For Zn (hcp), we look for the strain along [0001] under uniaxial stress that gives a mean nearest-neighbour distance of 2.6103 Å within 0.0007 Å. Each run is a calculation with PBEsol in VASP. Calculations can be carried out only at the following settings: -2, -1, 0, +1 and +2 %.

A first calculation is made at 0 %. The result is 2.6120 Å. This is too high. Since a single run does not show in which direction to proceed, a second run is made at -2 %. It gives 2.6215 Å.

The value moved away from the target. The search therefore turns to +1 %, on the other side, which gives 2.6098 Å. With this value the target of 2.6103 Å is met within the tolerance, and the search is finished. If one interpolates between the runs, the value 2.6103 Å itself corresponds to a setting of about +0.77 %.